Goal: the pressure that brings the volume per atom of AlGaAu6H12 (R-3m) to 12.6 Å³, within 0.1 Å³. Each run is a calculation with rev-vdW-DF2 in Quantum ESPRESSO 7.5. For reference, the settings that can be run are 0, 1, 2 and 3 GPa. Values in between cannot be computed directly.

Starting at 0 GPa, the calculation gives 14.1 Å³. So far the result is too high. It is known that pressure lowers the volume per atom. That points to 2 GPa as the next setting, and it gives 12.6 Å³. That is close enough to the target of 12.6 Å³, and the search stops after two runs.